Our task is to find, among 10 crystals of space group P3m1, a crystal whose c-axis lattice thermal conductivity at 300 K is 3.6 W/(m K), within 0.4 W/(m K). We use PET-OMat-S in UPET and calculate one candidate after another.

Before we start, it helps to look at the transverse speed of sound of each candidate. These values come from earlier calculations:

| candidate | transverse speed of sound (km/s) |
|---|---|
| Mg2ZnCdO4 | 2.91 |
| AlGaInAs3 | 2.60 |
| MgZn5Se2S4 | 2.62 |
| Mg2ZnCdTe4 | 1.75 |
| Mg2ZnCdS4 | 2.55 |
| GaInP2 | 2.94 |
| Al5InP6 | 3.93 |
| MgCdHgSe3 | 1.65 |
| Ga2InSbAs2 | 2.20 |
| Mg2ZnCdSe4 | 2.03 |

To choose well, we use what earlier results show for crystals of space group P3m1, namely that a higher transverse speed of sound mostly comes with a higher c-axis lattice thermal conductivity at 300 K.

1. The first candidate is Mg2ZnCdS4, which gives 5.2 W/(m K).
2. To bring the value down, we go to a crystal with a lower transverse speed of sound: Ga2InSbAs2, at 2.20 km/s. This gives 3.4 W/(m K).

This crystal matches the target of 3.6 W/(m K), so we are done after two runs.